For Si3GeO8 (Immm), the goal is a volume per atom of 8.554 Å³, with a tolerance of 0.009 Å³. The setting to vary is the strain along [010] under uniaxial stress, and each run is a rigid-ion Morse calculation in LAMMPS 22 Jul 2025. The available runs cover -4.5, -3, -1.5 and 0 % and nothing in between.

The search opens at 0 %, where the result is 8.620 Å³.

The value so far is too high. Since stretching a crystal usually gives it more volume, the next setting to try is -3 %, which gives 8.492 Å³.

A straight line through the last two runs reaches the target at about -1.5 %. The nearest available setting is -1.5 %, which gives 8.554 Å³.

This lies close enough to the target to end the search.